## Finding a crystal with a chosen longitudinal speed of sound among crystals that contain scandium

Our task is to find, among 11 crystals that contain scandium, a crystal whose longitudinal speed of sound is 8.601 km/s, within 0.200 km/s. We use SevenNet-0 in SevenNet 0.13.0 and calculate one candidate after another.

The table below lists the volume per atom for each candidate, taken from earlier calculations.

\begin{tabular}{lr}
\hline
candidate & volume per atom (Å³) \\
\hline
ScInN2 (Pmmn) & 12.2 \\
LaScAl4 (F-43m) & 20.5 \\
ScAlCu2O4 (P312) & 11.6 \\
ScGa2InO6 (P3m1) & 12.0 \\
ScFeBi2O6 (R3) & 13.4 \\
YSc6InN8 (C2/m) & 12.1 \\
Cs2Sc2SO3 (R-3m) & 27.6 \\
Y2ScBiO6 (R3) & 14.7 \\
ScAl3O6 (R3) & 9.5 \\
LaScO3 (cubic perovskite) & 13.6 \\
YSc2Al2N5 (C2/m) & 11.2 \\
\hline
\end{tabular}

For crystals that contain scandium, a larger volume per atom mostly goes with a lower longitudinal speed of sound, as earlier results show. That helps us decide which candidate to try.

We start with ScInN2. Its longitudinal speed of sound comes out as 6.544 km/s. We are below the target, which points to a smaller volume per atom. The next candidate is ScAl3O6, with a volume per atom of 9.5 Å³, and it gives 9.413 km/s. Following a straight line through the two latest results, we want a volume per atom near 10.3 Å³. YSc2Al2N5, with 11.2 Å³, is the closest one left. It gives 8.732 km/s. This crystal matches the target of 8.601 km/s, so we are done after three runs.